The question for this part of the work was at what strain along [001] under uniaxial stress the mean nearest-neighbour distance of InAs (zinc blende) comes to 2.625 Å, within 0.001 Å. We answered it with LDA calculations in CP2K 2026.2. Our runs are restricted to -2.4, -1.2, 0, +1.2 and +2.4 %, which means any answer must come from among these points.

The search opened with a run at -2.4 %, which gave 2.614 Å. Since stretching a crystal usually moves its atoms apart, and the value found so far was too low, the search shifted to -1.2 %, where the result was 2.616 Å.

The direction was right but the step was too small, so the following run went further, to +1.2 %, where we found 2.622 Å. Following a straight line through the previous two results, we expected to meet the target at about +2.4 %. The closest available setting, +2.4 %, gave 2.625 Å. Since this is within the tolerance, the search was complete.